NiSb2O6 (P-31m): lattice parameter c as a function of pressure

The question addressed was at what pressure the lattice parameter c of NiSb2O6 (P-31m) would be 4.35 Å, with a tolerance of 0.01 Å. It was answered by a series of PBEsol calculations in the unnamed plane-wave code. The calculations were restricted to 0, 1.5, 3, 4.5 and 6 GPa, and no other settings were available.

At 6 GPa, the initial calculation yielded 4.27 Å. The current value was too low, and because pressure usually shortens the lattice parameters, the search turned to the side this implied. At 3 GPa the result was 4.32 Å. A linear estimate from the last two runs placed the target near 1.2 GPa. The run was made at the closest available setting, 1.5 GPa, and gave 4.35 Å. The value was within the tolerance, so the search concluded after three runs.